**Finding the biaxial strain in the (0001) plane that gives Si2GeC (P3m1) a desired in-plane stress**

The question addressed here is at which biaxial strain in the (0001) plane the in-plane stress of Si2GeC (P3m1) reaches 3.0 GPa, within 0.5 GPa, and it is answered by PBE calculations in VASP. Calculations are available only at -3, -1.5, +1.5 and +3 %, so the answer can be given only in terms of these settings.

A first calculation at -1.5 % gives a value of -3.6 GPa. It is established that more stretching needs more tensile stress. As the value found up to this point is too low, the search continued at +3 %, where the calculation gave 6.0 GPa. The last two runs, joined by a straight line, suggest that the target lies at about +1.6 %. The next run therefore uses +1.5 %, the nearest setting available, and gives 3.2 GPa. With this value inside the tolerance, the search is complete, having taken three runs in total.